Which of 10 crystals that contain aluminium has a band gap of 1.258 eV, within 0.090 eV? To find out, we run WC calculations in Elk 10.4.9, one candidate per run. One thing to keep in mind is that the structures were relaxed beforehand with a different method, PBEsol.

Each candidate comes with a known mean atomic mass:

| candidate | mean atomic mass (u) |
|---|---|
| Al2GaSb3 (P3m1) | 81.49 |
| ScAlGaN3 (P3m1) | 30.61 |
| AlBN2 (P-4m2) | 16.45 |
| Al3Co (P4/mmm) | 34.97 |
| Al2Ru (antifluorite) | 51.68 |
| AlRh (NiAs type) | 64.95 |
| Al2GaP3 (P3m1) | 36.10 |
| Li2AlPd (F-43m) | 36.82 |
| NbAlO4 (P-4m2) | 30.65 |
| Al2GaAs3 (P3m1) | 58.08 |

So for crystals that contain aluminium, earlier results say the mean atomic mass and the band gap mostly move in opposite directions. A higher mean atomic mass tends to mean a smaller band gap, and we pick on that basis.

1. The first candidate is Al2Ru, and it gives 0.000 eV.
2. Below the target. Next is ScAlGaN3, whose mean atomic mass is lower at 30.61 u, giving 1.307 eV.

The crystal ScAlGaN3 meets the target with 1.307 eV, after two runs.